Which of 13 crystals that contain fluorine has a density of 9.6 g/cm³, within 0.3 g/cm³? This is answered by calculating the density of one candidate at a time, with PBE in the unnamed code.

For every candidate, the mean atomic mass is already known. It is given in the following table.

| candidate | structure | mean atomic mass (u) |
|---|---|---|
| Sc2AlF3 | P6/mmm | 29 |
| KF | I4/mmm | 29 |
| CuF | wurtzite | 41 |
| NaF | Fdd2 | 21 |
| CaF | wurtzite | 30 |
| TiCl2F | P4/mmm | 34 |
| SiSeF2 | P6/mmm | 36 |
| Zr3SiF2 | P6/mmm | 57 |
| TaF | P6/mmm | 100 |
| WF3 | Cu3Au type | 60 |
| CdAgF4 | P4/mmm | 49 |
| SiSeF2 | P4/mmm | 36 |
| LiF | Imm2 | 13 |

Earlier results for crystals that contain fluorine show that those with a higher mean atomic mass mostly have a higher density. This guides the choice of candidates. The search starts with TiCl2F, whose density turns out to be 2.4 g/cm³. To bring the result up, the search picks a crystal with a higher mean atomic mass: TaF (100 u). It gives 11.1 g/cm³. That is above the target. The next candidate therefore has a lower mean atomic mass: WF3, at 60 u, which gives 9.8 g/cm³. The search stops here, since this crystal is the one that was looked for.